### Finding the pressure that gives MgSe (rock salt) a specified elastic constant C11

This problem asks for the pressure that brings the elastic constant C11 of MgSe (rock salt) to 167.01 GPa, within 3.00 GPa. Each run is a PBEsol calculation in Quantum ESPRESSO. Only the settings 0, 1.5, 3, 4.5 and 6 GPa are available for the runs.

A first run is made at 1.5 GPa. It gives 140.88 GPa. The result lies below the target, and one run alone does not indicate the direction of change. A second run at 3 GPa gives 154.18 GPa. A linear estimate from the last two results places the target at about 4.4 GPa. The closest setting available, 4.5 GPa, gives 167.33 GPa. The result agrees with the target of 167.01 GPa within the tolerance, so the search is complete after three runs.